For GeSn5N8 (F-43m), a minimum direct gap of 0.80 eV is wanted, with a tolerance of 0.01 eV. The strain along [001] under uniaxial stress is changed from run to run, and the minimum direct gap is calculated each time with r2SCAN in VASP. For this question, the settings at which runs can be carried out are -3, -1.5, 0, +1.5 and +3 %, and no others.

To begin with, a calculation is made at -1.5 %. It gives 0.84 eV. So far the value is too high. One run is not enough to show which way to go, so the calculation is repeated at -3 %, giving 0.87 eV. If a straight line is drawn through the last two results, the target is reached at about +0.5 %. The run is made at the nearest available setting, 0 %, and gives 0.81 eV. This is within the tolerance, so the search is complete.